Finding the thickness of a film with (010) faces that gives MgIn2Sb (Cm) the wanted mean nearest-neighbour distance

For MgIn2Sb (Cm), I look for the thickness of a film with (010) faces that brings the mean nearest-neighbour distance to 2.894 Å, with a tolerance of 0.006 Å. Each run is a PBEsol calculation in VASP. The settings at which I am able to carry out runs are 4.1, 6.2, 8.2 and 10.3 Å.

A run at 6.2 Å comes first, and it yields 2.913 Å. That is too high, and a single run does not tell me which way to go, so I make a second run at 10.3 Å. It gives 3.028 Å.

The direction was wrong. On the other side, at 4.1 Å, the value is 2.898 Å. That meets the tolerance, and the search is complete.